A screen of films that contain oxygen for a desired electron affinity

Among 13 films that contain oxygen, the search is for a crystal with an electron affinity of 3.705 eV, within 0.100 eV, and the candidates are taken one by one and calculated with HSE06@PBE using GPAW 26.7.0. The calculations start from crystal structures that had already been relaxed with r2SCAN.

As a starting point, the table below collects the band gap of each candidate, as obtained in earlier calculations.

```
candidate      crystal structure    film  band gap (eV)
AlInO3(11-20)                R3m   8.1 Å            3.1
SrZrO3(001)                 Pnma   8.6 Å            5.2
CaSO4(100)                  Cmcm  10.5 Å            7.5
ZrSeO(100)                P4/nmm   7.3 Å            2.2
Al4GeO8(001)                C2/m  15.2 Å            3.9
SiO2(110)                 C222_1  13.2 Å            3.7
ZnSnO3(0001)                 R-3   4.7 Å            4.2
Ta2O5(010)                  Pmmn  13.0 Å            2.9
Ba2YNbO6(110)              Fm-3m   6.0 Å            3.7
NaMoO3F(010)              P2_1/m   3.7 Å            5.7
NbAlO4(001)                 C2/m   6.2 Å            5.7
MgSiO3(0001)                 R-3   4.6 Å            4.7
YClO(100)                 P4/nmm   3.9 Å            6.6
```

The choice of candidates is guided by earlier results for films that contain oxygen, in which the electron affinity is mostly smaller where the band gap is larger.

The first crystal calculated is AlInO3(11-20), which gives 4.552 eV. Since this is too high, a crystal with a larger band gap is taken next: ZnSnO3(0001), with a band gap of 4.2 eV, which gives 3.753 eV. This crystal is therefore the one that was sought, and the search ends here.